This search looked for the share of Y replaced by Sc that gave YS (rock salt) a lattice parameter a of 5.2457 Å, within 0.0200 Å. The lattice parameter a was calculated with PET-OMAD-S, using UPET. Because runs were possible at 0, 25, 50, 75 and 100 % only, the search was restricted to this set of settings.

The search began at 100 %, with a result of 5.1449 Å. Since the first run had been at the end of the available settings and its value was too low, the remaining candidates all lay on one side. Running 50 % next gave 5.3236 Å. From a straight line through the two most recent runs, the target lay at about 72 %. The next run was made at 75 %, the nearest available setting, and gave 5.2397 Å. As this was close enough to 5.2457 Å, the search was finished.

The following table summarises the runs described above in the order in which they were performed.

```
share replaced (%)   a (Å)
100                 5.1449
50                  5.3236
75                  5.2397
```